At what biaxial strain in the (001) plane does the mean nearest-neighbour distance of MnO2 (P4_2nm) come to 1.8744 Å, give or take 0.0004 Å? This search answers the question with PBE calculations run in Quantum ESPRESSO. Runs are available at -1.5, 0, +1.5 and +3 % and at no other settings.

The search opens with a run at -1.5 %, which gives 1.8662 Å. The value obtained so far is too low. Since stretching a crystal usually moves its atoms apart, the next run uses 0 %, which gives 1.8689 Å. A straight line through the last two runs reaches the target at about +3.1 %. The nearest available setting is +3 %, which gives 1.8745 Å. The result is close enough to the target of 1.8744 Å, and no further runs are needed.

The table below lists every run described above, in the order in which it was made.

```
strain (%),mean nearest-neighbour distance (Å)
-1.5,1.8662
0,1.8689
3,1.8745
```